The density of CdTe (zinc blende) is to be brought to 5.66 g/cm³, within 0.01 g/cm³, by choosing the share of Te replaced by Se. Each run is a PET-OMat-S+D3(BJ) calculation in UPET 0.3.1. The available settings are 0, 25, 50, 75 and 100 %. Runs cannot be performed anywhere else.

We start at 100 % and obtain 5.54 g/cm³. Since the first run was already at an end of the range and came out too low, all remaining settings lie on one side. 50 % is next and gives 5.66 g/cm³. The target of 5.66 g/cm³ is met at 50 % (5.66 g/cm³), after two runs.